### The mean nearest-neighbour distance of crystals that contain palladium and the search for a target value

Which of 8 crystals that contain palladium has a mean nearest-neighbour distance of 2.42 Å, within 0.01 Å? To answer this, the mean nearest-neighbour distance was calculated one candidate at a time using PBE in VASP.

The table below lists the known mean atomic mass of all the candidates.

| candidate | structure | mean atomic mass (u) |
|---|---|---|
| LaPd2Sn | P4/mmm | 118 |
| MnFeCoPd | Amm2 | 69 |
| PdSbTe | P2_13 | 119 |
| Al3Pd4Pb | R3 | 89 |
| Hf2CoPd2Si4 | Imm2 | 82 |
| Pd4SeS7 | R3 | 61 |
| Pd2Pt | CdI2 type | 136 |
| In2AgAuPd2 | P-6m2 | 125 |

For crystals that contain palladium, earlier results indicate that a higher mean atomic mass usually goes together with a larger mean nearest-neighbour distance. This helped in deciding which candidate to try.

Starting with Pd2Pt, the mean nearest-neighbour distance comes out as 2.78 Å.

The value is above the target, so the search moves to a candidate with a lower mean atomic mass. This is Al3Pd4Pb, whose mean atomic mass is 89 u, and it gives 2.58 Å.

As this is too high, a crystal with a lower mean atomic mass was needed, so MnFeCoPd (mean atomic mass of 69 u) came next and gave 2.52 Å.

Because the last result is too high, Pd4SeS7 was taken next, as its mean atomic mass of 61 u is lower, and the calculation gives 2.23 Å.

After four runs, the search ends without a match. Judging from the results so far and the rule that guided the search, the crystal we are looking for should have a mean atomic mass between 61 u and 69 u, yet none of the candidates still untried falls in that range. The closest result came from MnFeCoPd, with 2.52 Å.